It is to be determined at which thickness of a film with (010) faces a net spin moment per atom of 0.36 μB ± 0.01 μB is obtained for NiCuRu (Imm2). PBEsol calculations are run in VASP for this. Runs can be performed at the following settings only: 3.6, 5.4, 7.2 and 9 Å.

A starting run at 3.6 Å yields 0.47 μB.

Too high a value was returned by the first run, made at an extreme setting. This left settings on a single side, of which 7.2 Å was taken next. It gave 0.36 μB. This result is accepted, as it falls within the tolerance of the target. The search required two runs.